**Pressure required for a target volume per atom in Cs2PbF6 (Fm-3m)**

For Cs2PbF6 (Fm-3m), the pressure giving a volume per atom of 20.6 Å³, within 0.1 Å³, is located through r2SCAN calculations in VASP. The available settings are limited to 0, 0.5, 1 and 2 GPa. No other values can be run.

A first calculation at 0 GPa yields 21.8 Å³. Pressure lowers the volume per atom. As the value is too high, 1 GPa is the next setting to try. It gives 20.6 Å³. With this result inside the tolerance, the search ends. It took two runs.